Strain along [010] under uniaxial stress required for a given transverse strain of Ni3PtSi2Ge2 (Pm)

For Ni3PtSi2Ge2 (Pm), the strain along [010] under uniaxial stress is varied until the transverse strain equals -0.387 % within 0.040 %. Each run uses SevenNet-0 in SevenNet. For this search, runs are limited to -1, -0.5, +0.5 and +1 %.

The first run, at +0.5 %, gives -0.192 %.

So far the result is too high. It is known that a crystal that is stretched in one direction usually shrinks across it. The next setting is therefore +1 %, and it yields -0.415 %.

The result matches -0.387 % within the tolerance. The search ends here.

Interpolated between the calculated points, exactly -0.387 % lies at about +0.937 %.